# Finding the pressure that gives Mg2SiGeN4 (Pc) a chosen band gap

For Mg2SiGeN4 (Pc), we look for the pressure at which the band gap comes to 4.11 eV, within 0.02 eV. Each run is a calculation with r2SCAN in the unnamed code. Calculations are available only at the following settings: 0, 2.5, 5 and 10 GPa.

A first run at 0 GPa yields 4.06 eV.
Since the first run already sat at one end of the range of settings and its value was too low, the remaining candidates all lie on one side of it. Of these, 5 GPa comes next, and it gives 4.29 eV.
Since the target falls between the values at 0 GPa and 5 GPa, we try 2.5 GPa, which lies between them, and obtain 4.18 eV.
Since 0 GPa and 2.5 GPa are adjacent settings and their results bracket 4.11 eV without either being close enough, no setting satisfies the target. The best we can do is 0 GPa, which gives 4.06 eV. A straight line through the two results crosses the target near 1.0 GPa.